Search among crystals that contain germanium for a target minimum direct gap

Aim of this series: pick out, from 8 crystals that contain germanium, a crystal with a minimum direct gap of 1.067 eV within 0.080 eV, calculating one candidate at a time with PBEsol0 in PySCF. Structures used here came from an earlier relaxation with r2SCAN.

The table gives the known mean atomic mass of every candidate.

| candidate | mean atomic mass (u) |
|---|---|
| ZrGeO4 (Cmmm) | 38.0 |
| Si5Ge3 (Amm2) | 44.8 |
| Si3Ge (P3m1) | 39.2 |
| Si3Ge4Sn (Pmm2) | 61.7 |
| Ge2SnC3 (P3m1) | 50.0 |
| SiGeO4 (Cmmm) | 27.5 |
| CdCu2GeSe4 (I-42m) | 78.5 |
| GeSnO4 (Cmmm) | 42.6 |

The next candidate was chosen using earlier results for crystals that contain germanium, in which a higher mean atomic mass mostly came with a smaller minimum direct gap. A first calculation on Si3Ge4Sn gave a minimum direct gap of 1.559 eV. To bring the value down toward the target, a higher mean atomic mass was tried: CdCu2GeSe4, at 78.5 u, which gave 1.123 eV. That matched the target of 1.067 eV within the tolerance, and the search among crystals stopped here.